The target was an ionisation energy of 4.796 eV, within 0.060 eV, and the candidates were 12 films that contain indium. I calculated them one at a time with PBEsol in VASP 6.6.1. The band gap of each candidate was already known from earlier calculations:

```
candidate         crystal structure                    film  band gap (eV)
LiInAsCl(11-20)                 R3m                   4.2 Å            2.1
Ga4InSb2As3(010)                 Cm                   8.4 Å            0.8
GaInS3(11-20)                   R3c                   6.4 Å            1.1
In2AgAsSe2(100)               I-4m2                   4.3 Å            0.3
LiInCl2(001)                      –  9 Å, Li at the surface            2.4
Al2GaInS6(010)                   Cm                   7.4 Å            0.7
In2Ag3BiO6(010)                C2/m                   5.1 Å            1.1
ScInN2(010)                    C2/m                   6.5 Å            0.3
YSc2InN4(100)                 I-4m2                   6.9 Å            0.9
In5SbAs4(100)                 I-4m2                   8.8 Å            0.7
Ga5InP6(010)                     Cm                  11.7 Å            1.0
AlGaInSb3(010)                   Cm                  19.9 Å            0.5
```

Earlier results for films that contain indium showed that those with a larger band gap mostly had a higher ionisation energy, so I used that to guide the choice.

First I calculated In5SbAs4(100). Its ionisation energy was 4.732 eV. That was too low, so I took a crystal with a larger band gap next: Ga4InSb2As3(010), with a band gap of 0.8 eV. It gave 4.783 eV. Since that was close enough to 4.796 eV, this crystal was the one sought.